**Biaxial strain in the (001) plane and the density of SnO (P4/nmm)**

At which biaxial strain in the (001) plane does the density of SnO (P4/nmm) reach 6.21 g/cm³, within 0.01 g/cm³? PBE+D3(BJ) calculations in VASP 6.6.1 answer this. The answer is limited to the computed settings, which are 0, +1.2, +2.4 and +3.6 %.

At 0 %, the starting point, the result is 6.40 g/cm³. The value so far is too high. Since stretching a crystal usually lowers its density, the next run uses +1.2 %, which gives 6.30 g/cm³.

The last two results, joined by a straight line, point to about +2.3 %. At +2.4 %, the nearest setting, the result is 6.21 g/cm³. The result lies within the tolerance, and the search stops here.